To find the biaxial strain in the (001) plane that gives AlNi (CsCl type) a mean nearest-neighbour distance of 2.4945 Å (within 0.0010 Å), I ran GPAW with PBEsol at several settings. The calculations can only be done at 0, +0.75, +1.5 and +2.25 %, so those are the values to pick from.

I began with a run at 0 %. It came out at 2.4824 Å.
The value is too low. From physics, stretching a crystal usually moves its atoms apart. So the next run uses +0.75 %. The result is 2.4857 Å.
A straight line through the two latest results hits the target near +2.75 %. The nearest setting is +2.25 %, and there the result was 2.4985 Å.
A straight line through the last two runs reaches the target at about +1.78 %. The nearest available setting is +1.5 %. It gave 2.4913 Å.
The search ends without a match. The target of 2.4945 Å lies between the results for +1.5 % and +2.25 %, which are neighbouring settings. Both miss the tolerance. +1.5 % comes closest, with 2.4913 Å. A line between the two points gives about +1.83 %.